Goal: among 14 crystals of four elements, find one whose effective hole mass is 0.710 mₑ, allowing 0.070 mₑ either way. We run PBEsol in VASP for one candidate at a time.

We start from the band gap of the candidates, which earlier calculations have already provided.

| candidate | structure | band gap (eV) |
|---|---|---|
| SiGeSn2O8 | Imm2 | 1.64 |
| BaY2HfO6 | R32 | 2.53 |
| LuYAl2O6 | P3m1 | 2.93 |
| Li2Mg2PN | R3m | 0.62 |
| Mg3Pb3SeS5 | P3m1 | 0.47 |
| Sc5AlGaN7 | Cm | 0.32 |
| LaYSc2O6 | P4/mmm | 2.49 |
| Y3Sc2InN6 | P-3m1 | 0.41 |
| CsTiTlH6 | P3m1 | 1.52 |
| BaLi2GeSe4 | I-42m | 1.19 |
| ScZn2PN4 | I-4 | 2.17 |
| AlGa5As4P2 | R3 | 0.82 |
| Na3LiCr2O8 | Amm2 | 2.67 |
| Ti2SnPb3O9 | Cm | 2.25 |

For crystals of four elements, earlier results suggest that the band gap and the effective hole mass tend to rise together: a larger band gap mostly means a larger effective hole mass. That guides which candidate to try.

1. The first candidate is Mg3Pb3SeS5, and its effective hole mass comes out as 0.304 mₑ.
2. The result is below the target, so we move to a larger band gap and try AlGa5As4P2, at 0.82 eV. It gives 0.179 mₑ.
3. For AlGa5As4P2, the value went the wrong way despite the rule of thumb. Clearly the band gap does not tell the whole story, but we keep going. Since that falls short, we go for a larger band gap. CsTiTlH6, with a band gap of 1.52 eV, gives 2.176 mₑ.
4. Drawing a straight line through the last two points, the target should be near a band gap of 1.01 eV. We take BaLi2GeSe4 (1.19 eV), the nearest one left, and get 0.666 mₑ.

So this crystal matches within the tolerance, and the search stops here.